Finding the strain along [010] under uniaxial stress that gives ZrHfO4 (Pmmn) a target minimum direct gap

At which strain along [010] under uniaxial stress does the minimum direct gap of ZrHfO4 (Pmmn) reach 4.107 eV, within 0.006 eV? This is answered here by calculations with WC in FLEUR. Before these calculations, all structures were relaxed with PBE. For reference, the available settings are 0, +1, +2 and +3 %, and no others.

The search starts at 0 %, with a result of 4.138 eV. A value above the target at the outermost setting leaves settings on one side only. The next, +2 %, yields 4.062 eV.

The last two points define a straight line that meets the target at about +0.8 %. At +1 %, the closest available setting, the value is 4.104 eV. The value is now close enough to 4.107 eV, and the search ends after three runs.